Which of 14 crystals of space group Pm-3m has a linear thermal expansion coefficient at 300 K of 14.3 ×10⁻⁶/K, to within 0.4 ×10⁻⁶/K? Calculations with PBEsol in VASP, one candidate at a time, answer this. Earlier calculations give the following bulk moduli for the candidates.

```
candidate  bulk modulus (GPa)
TiNb3C4                   310
Na8SeS3                    29
LaSc3As4                   81
ZrTa3C4                   317
Sc4Sb3P                    77
Ba4Se3S                    42
La4Se3S                    81
Y3PbC                      85
TiGa3N4                   226
La4Sb3As                   60
Sc3InC                    106
Ba4TeS3                    41
Sr3CaSe4                   47
CaMg3S4                    73
```

The choice is guided by earlier results for crystals of space group Pm-3m, in which candidates with a higher bulk modulus mostly have a smaller linear thermal expansion coefficient at 300 K. For CaMg3S4, the first candidate, the calculated linear thermal expansion coefficient at 300 K is 16.5 ×10⁻⁶/K. Since the value is too high, a crystal with a higher bulk modulus comes next. That is Sc3InC, at 106 GPa, and it yields 8.0 ×10⁻⁶/K. The value falls short of the target, which points to a lower bulk modulus. The next candidate is Sc4Sb3P, with 77 GPa, giving 14.2 ×10⁻⁶/K. The result meets the target of 14.3 ×10⁻⁶/K, so this is the crystal we wanted.